# Nb3Si (Pm-3n): finding the right biaxial strain in the (001) plane for a target density of states near the Fermi level

Looking for the biaxial strain in the (001) plane that puts the density of states near the Fermi level of Nb3Si (Pm-3n) at 1.29 states/eV per atom to within 0.01 states/eV per atom, using r2SCAN calculations in GPAW 26.7.0. The available settings are limited to -2.25, -1.5, -0.75 and 0 %, and the answer must be sought among these.

At −1.5 % the first run comes out at 1.09 states/eV per atom. That falls short, but one run isn't enough to pick a direction. At −2.25 % we get 1.01 states/eV per atom.

The linear estimate says about +0.37 %. We ran the nearest available setting, 0 %, and got 1.29 states/eV per atom. This falls within the tolerance of the target, and the search ends after three runs.